Our target is a band gap of 2.232 eV for ZnSe (zinc blende), within 0.010 eV. We vary the strain along [110] under uniaxial stress and calculate each setting with HSE06 in VASP. The crystal structures come from an earlier relaxation with r2SCAN. We restrict the search to 0, +1.5, +3 and +4.5 %, since the setup allows runs at these settings only.

The first result is 2.437 eV, at 0 %. At the outermost setting the first run gives a value that is too high. The remaining candidates all lie on one side, and the next run, with +3 %, gives 2.300 eV.

A linear estimate from the last two runs puts the target near +4.5 %. We run the nearest available setting, +4.5 %, and get 2.232 eV. The value is close enough to 2.232 eV, so no further runs follow.